## Target density in crystals that contain selenium: a candidate search

For 10 crystals that contain selenium, the aim is to find one with a density of 4.3 g/cm³ (tolerance 0.1 g/cm³). The density was obtained one candidate at a time, using PBE+D4 in VASP. The mean atomic mass is already known for every candidate and is listed below.

```json
[
  {"candidate": "In3Se (Cu3Au type)", "mean atomic mass (u)": 106},
  {"candidate": "Hf2Pd2Se2Br2O3 (P1)", "mean atomic mass (u)": 85},
  {"candidate": "SnSe (Pnma)", "mean atomic mass (u)": 99},
  {"candidate": "PbSe (CsCl type)", "mean atomic mass (u)": 143},
  {"candidate": "InSe (P-6m2)", "mean atomic mass (u)": 97},
  {"candidate": "PtSe (rock salt)", "mean atomic mass (u)": 137},
  {"candidate": "BeSe (zinc blende)", "mean atomic mass (u)": 44},
  {"candidate": "CdSe (wurtzite)", "mean atomic mass (u)": 96},
  {"candidate": "SnSe (rock salt)", "mean atomic mass (u)": 99},
  {"candidate": "SnSe (Cmcm)", "mean atomic mass (u)": 99}
]
```

For crystals that contain selenium, earlier results show that a higher mean atomic mass mostly goes with a higher density. This was used to guide the choice. Starting with PtSe, a value of 12.7 g/cm³ is found. As the result is above the target, BeSe was chosen next for its lower mean atomic mass (44 u). This gives 4.3 g/cm³. With the target of 4.3 g/cm³ matched within tolerance, the search ends at this crystal after two runs.